The task is to pick, from 11 films with (010) faces, a crystal with a net spin moment per atom of 0.643 μB within 0.030 μB. We calculate the net spin moment per atom with PBE in GPAW, one candidate at a time. For each candidate the density of states near the Fermi level is already known from earlier calculations. These values are collected below.

```
candidate       crystal structure                     film  DOS within 0.2 eV of the Fermi level (states/eV per atom)
CoCuAg(010)                P2_1/m                    4.0 Å                                                       0.88
MgCu2O3(010)                 Pmmn                    9.5 Å                                                       0.41
MnNiP(010)                   Pnma                    6.9 Å                                                       0.81
FeNiB2(010)                  Amm2                    4.4 Å                                                       0.76
ZrTiFe2H2(010)               Amm2                    6.0 Å                                                       0.62
FeSb2(010)                      –  13 Å, Sb at the surface                                                       0.82
CoNiB(010)                   Ima2                    5.0 Å                                                       1.07
FeHSe2(010)                  Pnnm                    8.9 Å                                                       0.75
NbMnB2(010)                  Amm2                    4.8 Å                                                       0.75
FeCoB(010)                   Pbcm                   10.1 Å                                                       0.94
Fe2Sb3As(010)                   –  13 Å, As at the surface                                                       0.63
```

In earlier results for films with (010) faces, the density of states near the Fermi level and the net spin moment per atom mostly rise together, those with a higher density of states near the Fermi level having a larger net spin moment per atom. We follow this trend in choosing.

A first calculation for FeNiB2(010) yields a net spin moment per atom of 0.440 μB. That falls short, so a crystal with a higher density of states near the Fermi level is next. For FeSb2(010), with a density of states near the Fermi level of 0.82 states/eV per atom, we find 0.417 μB. The result for FeSb2(010) moved away from the target, against the rule of thumb, so the density of states near the Fermi level is evidently not all that matters. Since the result is too low, we move to CoCuAg(010), whose density of states near the Fermi level of 0.88 states/eV per atom is higher. Its result is 0.631 μB. It matches the target of 0.643 μB, and the search stops with this crystal.